The question was which of 10 crystals of space group P-62m reaches a density of 12.8 g/cm³ within 0.2 g/cm³, and we answered it by calculating one candidate at a time with r2SCAN in GPAW 26.7.0. The table gives the known mean atomic mass of every candidate.

```
candidate	mean atomic mass (u)
TiPdGe	76
MnFeAs	62
TaNb4VN6	57
Hf5Cd	167
MnFeSb	78
MnFeBi	107
Hf3Cu4Ge2	104
Hf3Cu4As2	104
Ca3Ag3As2P	69
MnFeP	47
```

The choice is guided by earlier results for crystals of space group P-62m, in which a higher mean atomic mass mostly came with a higher density.

1. We started with TaNb4VN6, which gives 9.1 g/cm³.
2. As this falls short of the target, we moved to MnFeBi, a crystal with a higher mean atomic mass (107 u), which gives 9.5 g/cm³.
3. Too low, so a higher mean atomic mass was needed next. Hf5Cd, with a mean atomic mass of 167 u, yields 12.7 g/cm³.

This lies within the tolerance around the target of 12.8 g/cm³, so this crystal is the one sought, found after three runs.